The maximum zone-centre phonon frequency without LO shift of crystals that contain gold and the search for a target value

The question was which of 13 crystals that contain gold would reach a maximum zone-centre phonon frequency without LO shift of 479 cm⁻¹, to within 30 cm⁻¹. To answer it, the maximum zone-centre phonon frequency without LO shift was calculated for one candidate after another with MACE-MPA-0+D3(BJ), using MACE.

Before the search began, the mean atomic mass of each candidate was known. It is given below.

| candidate | structure | mean atomic mass (u) |
|---|---|---|
| AlGaAu2O4 | R-3m | 69.3 |
| NbAuSe2O7 | Cmcm | 50.9 |
| NbAu3Te3Se | R3m | 143.2 |
| AuSbP2Se6 | C2 | 85.5 |
| Au2HgSiTe4 | I-42m | 141.6 |
| InAuSe2 | P-4m2 | 117.4 |
| AgAuI2O8 | R3m | 57.2 |
| In2CuAuO4 | C2/m | 69.3 |
| AgAuBr2O8 | R3m | 49.4 |
| CsAuO | Cmcm | 115.3 |
| InAuP2O6 | C2 | 47.0 |
| AuI | P4_2/ncm | 161.9 |
| InAuI4 | C2/m | 136.6 |

Earlier results showed a trend for crystals that contain gold: those with a higher mean atomic mass mostly had a lower maximum zone-centre phonon frequency without LO shift. This guided which candidate was tried. The first calculation was for NbAu3Te3Se, and the result was 242 cm⁻¹. To bring the value up, a candidate with a lower mean atomic mass was needed. The choice was CsAuO, at 115.3 u, and its result was 499 cm⁻¹. This identified the crystal that had been sought, so no more candidates were checked.